We ask what share of Sb replaced by As brings the volume per atom of LiAgSnSb2 (P-4m2) to 23.986 Å³, allowing a deviation of 0.200 Å³. The answer is sought through calculations with PBE+D3 in CP2K 2026.2. The calculations, however, can be carried out only at the settings 0, 25, 50, 75 and 100 %, and the answer must therefore be sought among these values.

The first run, at 100 %, gives 22.963 Å³. Since the first run used a boundary setting and fell short of the target, there was no choice about the direction in which to proceed. The following run, with 75 %, gave 24.075 Å³. This meets the target 23.986 Å³ within the tolerance, which concludes the search after two runs. The setting that gives exactly 23.986 Å³ lies, by interpolation between the runs, at about 77.0 %.